The aim of this part of the work was to locate the biaxial strain in the (001) plane for which the volume per atom of Ti2VWS8 (Cmm2) equals 18.8 Å³ within a tolerance of 0.1 Å³. The calculations were carried out with PBEsol in VASP. Since runs are possible only at 0, +1.2, +2.4 and +3.6 %, the answer is restricted to these values.

The first calculation, at +1.2 %, gives 18.4 Å³. It is known that stretching a crystal usually gives it more volume. As the current result was too low, this pointed to +2.4 % as the next setting, and the run there gave 18.7 Å³. This value lies within the tolerance, so the search was complete after two runs.